The volume per atom of YSc4N5 (Immm) is to be brought to 11.419 Å³, within 0.030 Å³, by choosing the biaxial strain in the (100) plane. Calculations use PET-MAD-S 1.6 in UPET 0.3.1. Only the settings -3, -2, -1 and 0 % are available for calculation.

The first run, at 0 %, gives 11.973 Å³. The last result was too high. The relevant physical fact is that stretching a crystal usually gives it more volume. Accordingly, -1 % was chosen next. This run gave 11.786 Å³. The last two runs, joined by a straight line, point to about -3.0 %. The closest available setting, -3 %, gives 11.422 Å³. The target is met within the tolerance. The search ends with this run.